This search covers 12 crystals that contain nitrogen. The goal is a band gap of 2.57 eV, within 0.10 eV. Each candidate is calculated in turn with HSE06@PBE in GPAW. The input structures had been relaxed with PBEsol.

The mean atomic masses of all candidates are known in advance. They are shown below.

```
candidate          mean atomic mass (u)
AlB3N4 (P-43m)                     14.4
Ge2SiN4 (Cc)                       32.8
Al2InB5N8 (I-4m2)                  20.9
AlGa2In3N6 (Cm)                    49.6
AlIn2N3 (Imm2)                     49.8
AlGaInN3 (Cmc2_1)                  42.3
CaBe2N2 (P-3m1)                    17.2
Zn4Si2GeSnN8 (P1)                  38.8
KSeCN (Pbcm)                       36.0
KCNO (Pbcm)                        20.3
Hf2GeN4 (P2_1/m)                   69.4
Zr2N2O (Cm)                        45.3
```

For crystals that contain nitrogen, earlier data link mean atomic mass and band gap in opposite directions. A higher mean atomic mass mostly comes with a smaller band gap. The search follows this link.

Candidate one is Al2InB5N8. Its calculated band gap is 4.42 eV.

This is too high. So a crystal with a higher mean atomic mass is next: AlGaInN3, with 42.3 u. It gives 2.58 eV.

This matches the target of 2.57 eV within the tolerance. The search ends with this crystal.